At which pressure does AlIn5N6 (Cm) reach a minimum direct gap of 0.199 eV, within 0.009 eV? PBEsol calculations in VASP answer this. The calculations can be run at 0, 2.5, 5, 7.5 and 10 GPa and at no other setting.

Start at 0 GPa, which gives 0.154 eV.

Since the first run, at an end setting, already gave a value that is too low, only one side is left. Next: 5 GPa, giving 0.248 eV.

A straight line through the last two runs reaches the target near 2.4 GPa. The nearest available setting, 2.5 GPa, gives 0.203 eV.

This matches 0.199 eV within the tolerance. The search ends after three runs.

The runs are listed below in the order in which they were made.

| pressure (GPa) | minimum direct gap (eV) |
|---|---|
| 0 | 0.154 |
| 5 | 0.248 |
| 2.5 | 0.203 |